Searching crystals that contain aluminium for a target minimum direct gap

The search covers 14 crystals that contain aluminium, looking for a minimum direct gap of 1.9 eV with a tolerance of 0.1 eV. Each candidate is calculated separately with TASK in GPAW. Before these calculations, the geometries were relaxed with r2SCAN.

The table gives the known mean atomic mass of every candidate.

```
candidate  structure  mean atomic mass (u)
Al3InSb4       I-42m                  85.4
AlIn2As3        Imm2                  80.2
Al2InSb3       I-4m2                  89.0
LiAlSe2          R3m                  48.0
AlInSbP         Pmm2                  73.6
AlInAs2        I-42d                  72.9
NbAlSi2O8      I-4m2                  25.3
InAlN2         I-42d                  42.5
AlSbAs2         P3m1                  74.6
Al2Ga3Sb5       Imm2                  87.2
LaAl2BiO6     P4/mmm                  49.8
Al3Ga5As8         Cm                  64.3
Al3InAs4       I-42m                  61.9
AlCuSe2        I-42d                  62.1
```

For crystals that contain aluminium, earlier results link a higher mean atomic mass with a smaller minimum direct gap in most cases, which indicates where to look next. For Al3InAs4, the first candidate, the result is 2.6 eV. Since the result exceeds the target, the next choice is AlSbAs2, whose mean atomic mass of 74.6 u is higher. It yields 0.6 eV. From a linear estimate, the target should correspond to a mean atomic mass of about 66.3 u. Next is Al3Ga5As8, whose mean atomic mass of 64.3 u is nearest to that, giving 1.9 eV. This crystal meets the target of 1.9 eV, so the search ends after three runs.